**Thickness of a film with (001) faces needed to reach a target density of states near the Fermi level for HfSi (Pnma)**

Sought here is the thickness of a film with (001) faces that gives HfSi (Pnma) a density of states near the Fermi level of 0.79 states/eV per atom within 0.01 states/eV per atom. The values come from LDA in GPAW. Sampling is restricted to 5.2, 7.8, 10.3 and 12.9 Å, with nothing in between.

Starting at 5.2 Å yields 0.90 states/eV per atom. Starting from an extreme setting gave a value that was too high. That leaves settings on one side only, and 10.3 Å comes next, with a result of 0.62 states/eV per atom. The target lies between the results at 5.2 Å and 10.3 Å, so 7.8 Å is next. It gives 0.79 states/eV per atom. The target of 0.79 states/eV per atom is met within the tolerance, and the search is complete after three runs.

Below, the runs appear in the sequence in which they were carried out.

| thickness (Å) | DOS within 0.2 eV of the Fermi level (states/eV per atom) |
|---|---|
| 5.2 | 0.90 |
| 10.3 | 0.62 |
| 7.8 | 0.79 |